### HfSi3O8 (P2): minimum direct gap controlled by biaxial strain in the (001) plane

We look for the biaxial strain in the (001) plane that brings the minimum direct gap of HfSi3O8 (P2) to 6.73 eV, within 0.02 eV, using HSE06@PBE calculations in GPAW. Before these calculations, each structure was relaxed with PBE. Only the settings -1.5, -0.75, 0, +0.75 and +1.5 % are available for runs.

Starting at −1.5 %, the result is 6.87 eV.

Since the first run sat at one end of the range and came out too high, only the settings on the opposite side are left. −0.75 % is next and gives 6.81 eV.

The last two runs give a linear estimate of about +0.25 %. At 0 %, the nearest available setting, the result is 6.73 eV.

That is within the tolerance. The search stops here, after three runs.